The aim is to find the strain along [001] under uniaxial stress for which RuO2 (rutile) has a Drude plasma energy of 3.352 eV, to within 0.005 eV. Calculations with r2SCAN, carried out in the unnamed plane-wave code, serve this purpose. The set of permitted settings comprises -1, -0.5, 0, +0.5 and +1 % and nothing beyond these.

At 0 %, the first run produces a value of 3.402 eV. The value exceeds the target, but one run gives no indication of the direction to take. A second run at -1 % gives 3.453 eV. Drawing a straight line through the two most recent runs gives an estimate of about +0.98 %. Of the available settings, +1 % lies nearest, and the run there gives 3.355 eV. The result is therefore close enough to the target of 3.352 eV, and the search ends after three runs.